Among 11 crystals of space group I4_1/amd, we seek one whose volume per atom is 9.055 Å³, to within 0.400 Å³. Each candidate is calculated in turn with LDA, using Quantum ESPRESSO.

The known values of the mean atomic mass for the candidates are given in the following table.

```
candidate  mean atomic mass (u)
TiAl2                        34
Ti2N                         37
TaBO4                        43
Ge                           73
ZrCO4                        28
HfSiO4                       45
Sb                          122
GeO2                         35
Si                           28
SiO2                         20
SnO2                         50
```

Earlier results for crystals of space group I4_1/amd show that those with a higher mean atomic mass mostly have a larger volume per atom as well. This guides the choice of the next candidate.

Starting with SiO2, we obtain 8.431 Å³. The value lies below the target, which points to a crystal with a higher mean atomic mass. For ZrCO4, with 28 u, the result is 9.101 Å³. This crystal is therefore the one sought, and the search ends here.